We look for a maximum zone-centre phonon frequency without LO shift of 596 cm⁻¹, within 20 cm⁻¹, among 10 crystals of three elements. One crystal is calculated at a time. The method is PET-OMat-S, and the program is UPET. Earlier calculations give the bulk modulus for every candidate. They are listed here.

<table>
<tr><th>candidate</th><th>structure</th><th>bulk modulus (GPa)</th></tr>
<tr><td>Hf3NbC4</td><td>Pm-3m</td><td>244.7</td></tr>
<tr><td>Ru2MoSi6</td><td>Immm</td><td>176.4</td></tr>
<tr><td>PtIrMo6</td><td>Pm-3</td><td>257.5</td></tr>
<tr><td>Cr3GeO8</td><td>Pmmm</td><td>199.9</td></tr>
<tr><td>TaNbGe</td><td>I4/mmm</td><td>167.3</td></tr>
<tr><td>Co2NiPt</td><td>Cmmm</td><td>178.0</td></tr>
<tr><td>Ta3Cr3Ga2</td><td>Pmm2</td><td>173.9</td></tr>
<tr><td>La2CuAu</td><td>P4/mmm</td><td>57.9</td></tr>
<tr><td>AgAu3Sn4</td><td>P2/m</td><td>68.9</td></tr>
<tr><td>HfTiSi</td><td>P-62m</td><td>137.6</td></tr>
</table>

Candidates are chosen with one trend in mind. In earlier results for crystals of three elements, those with a higher bulk modulus mostly show a higher maximum zone-centre phonon frequency without LO shift.

The first candidate is Ta3Cr3Ga2. Its maximum zone-centre phonon frequency without LO shift comes out as 263 cm⁻¹. The result is below the target. The next candidate should have a higher bulk modulus. That is Hf3NbC4, at 244.7 GPa, which gives 583 cm⁻¹. This crystal reaches 596 cm⁻¹ within the tolerance. The search stops here.